The task: find the biaxial strain in its plane that gives Hf2TeSeS2 (single layer) an ionisation energy of 5.991 eV, within 0.009 eV. We use HSE06@PBE in GPAW. A relaxation with r2SCAN precedes these calculations and supplies the structures. Only the settings 0, +0.5, +1 and +1.5 % are available for a run, and the search stays within them.

Starting at 0 %, we find 5.968 eV. The search starts at the end of the available range, but the value there is too low. As a result, every remaining candidate lies on one side, and +1 % comes next. It yields 6.059 eV. With the target between the results at 0 % and +1 %, the next setting is +0.5 %. It returns 6.015 eV. Neither 0 % nor +0.5 % reaches the target within the tolerance, although their results lie on either side of 5.991 eV, and no setting exists between them. The search therefore reports 0 %, the closer of the two, with 5.968 eV. Connecting the two results by a straight line gives about +0.24 % for the target.